### Selection of crystals of three elements by Debye temperature

Which of 13 crystals of three elements has a Debye temperature of 321 K, within 20 K? The Debye temperature is calculated for one candidate at a time with MACE-MPA-0 in MACE 0.3.16. The table lists the volume per atom of each candidate as obtained in earlier calculations.

```
candidate          volume per atom (Å³)
NbCo6Si6 (P6/mmm)                  11.8
WTeO6 (P4mm)                       14.1
HfRu2Sn (Heusler)                  16.4
Hf5Al2C3 (R-3m)                    15.8
Th2Al5Pt (Amm2)                    20.9
NbVO4 (Imm2)                       19.0
CoCu2Pt (Cmmm)                     12.9
Cr3InN (Pm-3m)                     12.1
Ta2WB6 (R-3m)                       9.1
CuPbTe2 (P4/mmm)                   29.0
Hf2GeC (Imm2)                      15.0
GaSbO4 (P3_121)                    16.1
Ta3Nb5N8 (P3m1)                    10.9
```

Among crystals of three elements, a larger volume per atom has mostly gone with a lower Debye temperature in earlier results. The choice of candidates follows this rule.

The first candidate, NbCo6Si6, gives a Debye temperature of 584 K. The value is too high. Th2Al5Pt is calculated next, because its volume per atom of 20.9 Å³ is larger. The result is 257 K. From the last two results, a linear estimate gives a volume per atom of about 19.1 Å³. The closest candidate left is NbVO4 (19.0 Å³), which gives 324 K. This crystal is therefore the one sought, and the search ends.